We search 14 crystals that contain calcium for a minimum direct gap of 1.07 eV, within 0.10 eV, with one PBEsol calculation in FLEUR MaX-R8.1 per candidate. The calculations use structures previously relaxed with HSE06.

Known values of mean atomic mass for the candidates are given below.

| candidate | structure | mean atomic mass (u) |
|---|---|---|
| Ca8Bi3AsO2 | Amm2 | 75.32 |
| Ca2ZrO4 | I4/mmm | 33.63 |
| SrCaSn2O6 | P4/mmm | 46.11 |
| Ca2PbO4 | I4/mmm | 50.19 |
| Ca2HfO4 | I4/mmm | 46.09 |
| CaS | P6_3/mmc | 36.07 |
| CaTaNO2 | P4mm | 53.41 |
| SrCaF4 | P4/mmm | 33.95 |
| CaSn2PbO6 | P4/mmm | 58.07 |
| Ca8Bi3SbO2 | Amm2 | 78.67 |
| CaNbNO2 | P4mm | 35.80 |
| Ba4CaO5 | I4/m | 66.94 |
| Ca4Bi2O | I4/mmm | 84.90 |
| SrCaO2 | P-3m1 | 39.92 |

Among crystals that contain calcium, a higher mean atomic mass has mostly gone with a smaller minimum direct gap in earlier results. The choice is guided by this.

The first candidate, CaTaNO2, gives 1.99 eV.

The value exceeds the target, so Ba4CaO5, with a higher mean atomic mass of 66.94 u, comes next and gives 2.11 eV.

Contrary to the rule of thumb, the result moved away from the target with Ba4CaO5. Factors other than the mean atomic mass play a role, and we go on. A higher mean atomic mass should lower the result, so Ca8Bi3SbO2 (78.67 u) is calculated next, giving 1.10 eV.

The search therefore ends here, with this crystal as the one sought.